Which of the crystals of space group Cm has the required volume per atom

This search goes through 15 crystals of space group Cm one at a time, calculating the volume per atom with r2SCAN in VASP 6.6.1, until one reaches 11.182 Å³ within 0.700 Å³.

Each candidate's mean atomic mass, already known, is given below.

```
candidate     mean atomic mass (u)
Al5In2As6P                    60.4
In4HgSb4Se                   122.6
MgZnTe2                       86.2
Al4AsP3                       34.5
MgZnS2                        38.5
Cu2HgSiTe3Se                 102.2
TaNbW2S5O3                    70.8
TiV3O8                        27.4
Al5InP6                       36.3
AlIn6Sb2As5                   95.3
MgZnSe2                       61.9
AlGa3In2As6                   76.3
Zn2CdO3                       48.5
Mg2Zn2SeS3                    44.3
GaIn4BN6                      52.0
```

Among earlier results for crystals of space group Cm, those with a higher mean atomic mass mostly have a larger volume per atom, which guides the choice here.

Starting with Al5InP6, we obtain 21.271 Å³.

The value is too high, so the next candidate, TiV3O8, has a lower mean atomic mass (27.4 u). It yields 11.448 Å³.

That identifies the crystal sought, and no further candidates are needed.